Target: a density of 4.80 g/cm³ (within 0.01 g/cm³) for Ti2SiGe (Pmma). The biaxial strain in the (100) plane is varied and each setting is calculated with LDA in CP2K 2026.2. Calculations are available only at 0, +1.5, +3 and +4.5 %.

At 0 %, the starting point, the result is 4.95 g/cm³. The last result is too high. As stretching a crystal usually lowers its density, the next candidate is +1.5 %, whose run gives 4.88 g/cm³. A linear estimate through the last two points gives about +3.2 %, so the next run is at +3 %. It yields 4.80 g/cm³. The result meets the target of 4.80 g/cm³ within the tolerance. The search is complete.